**Target transverse speed of sound among crystals that contain tin**

Target: a transverse speed of sound of 4.03 km/s within 0.09 km/s, among 13 crystals that contain tin. Each candidate is calculated in turn with PET-OMAD-S in UPET 0.3.1.

The mean nearest-neighbour distance of each candidate is known from earlier calculations:

| candidate | mean nearest-neighbour distance (Å) |
|---|---|
| Sn3N4 (I-43d) | 2.06 |
| ZrSnN2 (Ima2) | 2.09 |
| Si5SnC2 (Cm) | 2.04 |
| Si8Sn3C (Cm) | 2.23 |
| Zn2SiSnBi4 (I-4) | 2.72 |
| HfSnSe4 (I-4) | 2.52 |
| Si7Sn (P-43m) | 2.39 |
| Si4Ge3SnC2 (Cm) | 2.08 |
| YAgSn (P-62m) | 2.91 |
| SnPb2SeS2 (I4/mmm) | 2.92 |
| GeSnSeS3 (C2/m) | 2.48 |
| Si3Ge5Sn2 (Cm) | 2.45 |
| SnC (rock salt) | 2.37 |

Among crystals that contain tin, those with a larger mean nearest-neighbour distance have mostly had a lower transverse speed of sound in earlier results, and the choice of candidates follows this.

Starting with Si4Ge3SnC2 gives 3.67 km/s. To bring the value up, Si5SnC2 with a smaller mean nearest-neighbour distance (2.04 Å) is calculated next: 4.09 km/s. The value falls inside the tolerance, so the search stops with this crystal.